Task for Ni3Cu3Sn2 (Pm): tune the pressure until the mean nearest-neighbour distance hits 2.5205 Å, within 0.0020 Å. All runs use PBEsol in VASP 6.6.1. We can run the calculations only at 0, 2.5, 5 and 10 GPa.

The run at 5 GPa gives 2.5397 Å. We know that pressure usually brings the atoms closer together. With the value too high, the next setting is 10 GPa, and it returns 2.5206 Å. The value is close enough to 2.5205 Å, so the search closes after two runs.